# The pressure at which SrSc2PbO6 (P4/mmm) reaches a chosen density

The density of SrSc2PbO6 (P4/mmm) depends on the pressure, and the task is to find the setting at which it equals 6.04 g/cm³ within 0.02 g/cm³. All calculations use PBEsol in VASP 6.6.1. The calculations are possible at the settings 0, 3, 6 and 9 GPa and at no others.

Starting at 9 GPa, the calculation returns 6.21 g/cm³. So far the value is too high. Since pressure raises the density, the next setting should lie on the side that corrects this, and 6 GPa was chosen. It gave 6.09 g/cm³. The direction of the last step was right, but its size was not sufficient. At 3 GPa, further along, the calculation gives 5.97 g/cm³. Between the neighbouring settings 3 GPa and 6 GPa, the result passes through the target of 6.04 g/cm³, but neither setting itself lies within the tolerance. A straight line between their results suggests the target would be reached at about 4.8 GPa. The closest actual result is that of 6 GPa, namely 6.09 g/cm³.